**Worked exercise: screening crystals that contain indium for a given minimum direct gap**

Using SCAN in GPAW 26.7.0, we calculated the minimum direct gap of one candidate at a time, looking among 12 crystals that contain indium for a value of 0.559 eV within 0.090 eV. All crystal structures had been relaxed beforehand with r2SCAN. The known mean atomic mass of each candidate is given below.

| candidate | mean atomic mass (u) |
|---|---|
| In3AsP2 (I-4m2) | 80.22 |
| AlGaInSb3 (Cm) | 96.13 |
| AlInAs2 (P-4m2) | 72.91 |
| Zn2Al3InO8 (R-3m) | 32.47 |
| YScInN3 (Imm2) | 48.45 |
| Sc3Al2InN6 (Cm) | 32.31 |
| GaInO3 (R3m) | 46.51 |
| Zn2Al3InO8 (Cm) | 32.47 |
| AlInAs2 (R3m) | 72.91 |
| GaInS2 (I222) | 62.17 |
| InSiCN (P3m1) | 42.23 |
| Al3GaIn2As3P3 (Cm) | 58.17 |

Among crystals that contain indium, earlier results showed that the minimum direct gap was mostly smaller where the mean atomic mass was higher. The search followed this trend.

1. The first candidate was InSiCN, whose minimum direct gap came out as 1.853 eV.
2. Being too high, the result led to the choice of AlInAs2 (P-4m2), a crystal with a higher mean atomic mass of 72.91 u, which yielded 1.031 eV.
3. From the last two results, a linear estimate gave a mean atomic mass of about 90.53 u. Of those not yet calculated, AlGaInSb3 was nearest at 96.13 u. It gave 0.284 eV.
4. Treating the last two results as lying on a straight line suggested a mean atomic mass of about 87.58 u, so In3AsP2, with 80.22 u, was calculated next, yielding 0.535 eV.

The result was within the tolerance of the target, which identified this crystal as the one sought.